Finding a match for a specified density of states near the Fermi level among films that contain niobium

The goal was to identify which of 10 films that contain niobium has a density of states near the Fermi level of 0.67 states/eV per atom to within 0.02 states/eV per atom. For this purpose, the density of states near the Fermi level was calculated with PBEsol in the unnamed plane-wave code, one candidate after another. Values of the mean nearest-neighbour distance for all candidates are available from earlier calculations and are listed below.

| candidate | crystal structure | film | mean nearest-neighbour distance (Å) |
|---|---|---|---|
| MgNbPt2(110) | P4/mmm | 6.1 Å | 2.7422 |
| NbRh(101) | – | 11 Å, Nb at the surface | 2.6475 |
| Nb2AlC(10-10) | P6_3/mmc | 13.4 Å | 2.3071 |
| TaNb3C4(11-20) | R-3m | 4.7 Å | 2.1603 |
| NbVO4(110) | I4_1md | 9.4 Å | 1.8941 |
| TaNbC2(010) | R-3m | 6.3 Å | 2.1203 |
| NbW(010) | Cmmm | 11.3 Å | 2.7320 |
| Sr2NbRuO6(100) | I4/m | 8.4 Å | 2.0419 |
| TaNb4Mo5(110) | P4/mmm | 6.8 Å | 2.7195 |
| HfTaNbC3(010) | Imm2 | 4.5 Å | 2.1585 |

Earlier results for films that contain niobium link a larger mean nearest-neighbour distance to a higher density of states near the Fermi level in most cases, and this tendency served as a guide in choosing among them.

The search started with NbW(010), whose density of states near the Fermi level comes out as 0.79 states/eV per atom. This is above the target, so we turned to a crystal with a smaller mean nearest-neighbour distance, namely NbRh(101) (2.6475 Å), which gives 0.73 states/eV per atom. The value exceeds the target, and we therefore selected Nb2AlC(10-10), whose mean nearest-neighbour distance of 2.3071 Å is smaller. Its calculation gives 0.53 states/eV per atom. With the aim of reaching 0.67 states/eV per atom, the search was guided by a rule that, together with the values computed so far, narrows the mean nearest-neighbour distance of the wanted crystal to between 2.3071 Å and 2.6475 Å. Since no candidate left untried has a mean nearest-neighbour distance in this window, the search stops at this point. In three runs, the nearest value was 0.73 states/eV per atom, found for NbRh(101).